For HfS2 (CdI2 type), I searched for the biaxial strain in the (0001) plane that brings the density to 6.707 g/cm³ ± 0.020 g/cm³. All runs used LDA in GPAW 26.7.0. My runs are restricted to a fixed set of settings, namely -2, -1, 0, +1 and +2 %.

I began with a run at 0 %, which gave 6.490 g/cm³. The last value was too low. Because stretching a crystal usually lowers its density, I chose -1 % for the next run, and it gave 6.600 g/cm³. The linear estimate from the two latest runs is -2.0 %. Taking the nearest setting, -2 %, I obtained 6.715 g/cm³. The result lies within the tolerance of the target, so no further runs are needed.

The following table gives each run I performed, in the order in which it was done.

```
strain (%)  density (g/cm³)
0                     6.490
-1                    6.600
-2                    6.715
```